The question was at which biaxial strain in the (0001) plane the in-plane stress of CaCd2P2 (P-3m1) comes to -1.707 GPa, within 0.300 GPa. We answered it with PBEsol calculations in VASP. No setting other than -2, -1, +1 and +2 % is accessible to the calculations.

The first run, at +1 %, gave 1.421 GPa.
So far the result is too high. It is known that more stretching needs more tensile stress. The search therefore moves to -1 %. There the value is -1.538 GPa.
This run, at -1 %, gave -1.538 GPa and met the target. In total, the search took two runs.